This search finds the share of Te replaced by S for which MgZnCd2Te4 (I-4) reaches a lattice parameter c of 12.9445 Å, with a tolerance of 0.0800 Å. Runs use PET-OMat-S in UPET 0.3.1. Only the following settings are available for runs: 0, 25, 50, 75 and 100 %.

Run 1 is at 75 %: 11.7828 Å. The value is below target. To find the direction, the next run is at 25 %: 12.5484 Å.

Continuing in the same direction to 0 % gives 12.9686 Å. The target is met within the tolerance, which ends the search.

The table below lists all runs described above, in the order in which they were made.

| share replaced (%) | c (Å) |
|---|---|
| 75 | 11.7828 |
| 25 | 12.5484 |
| 0 | 12.9686 |